# Finding the right biaxial strain in the (0001) plane for a chosen volume per atom in Ag3AsS3 (R3c)

At which biaxial strain in the (0001) plane does the volume per atom of Ag3AsS3 (R3c) reach 21.624 Å³, give or take 0.009 Å³? Calculations with r2SCAN in VASP 6.6.1 can answer that. Only -3.6, -2.4, -1.2 and 0 % are available as settings for the runs.

To begin with, a run at 0 % gives 21.667 Å³.

With the current value too high, we can use a simple physical fact. Stretching a crystal usually gives it more volume. Following this, the search moves to -2.4 % and obtains 21.570 Å³.

The linear estimate from the last two runs is about -1.1 %. The nearest setting to that is -1.2 %, and the run there gives 21.621 Å³.

That is close enough, and the search ends.

Here is the full list of runs, set out in the order in which they were made.

```
strain (%)  volume per atom (Å³)
0                         21.667
-2.4                      21.570
-1.2                      21.621
```